The task is to find the biaxial strain in the (001) plane at which Ta3VO10 (Amm2) has a band gap of 1.921 eV. A deviation of 0.008 eV is allowed. Each run uses PBEsol in the unnamed plane-wave code. The calculations can be done only at -1.6, -0.8, 0, +0.8 and +1.6 %.

The first setting tried is -1.6 %. It yields 2.019 eV. The first run sits at one end of the available settings. Its value is too high. Settings on one side remain to be tried. Next comes 0 %, with a result of 1.964 eV. The last two runs give a linear estimate of about +1.25 %. The nearest available setting is +1.6 %. There we get 1.865 eV. By a straight line through the last two points, the target lies at about +0.69 %. We run at +0.8 %, the nearest setting. This gives 1.916 eV. This result matches 1.921 eV within the tolerance. So the search is complete.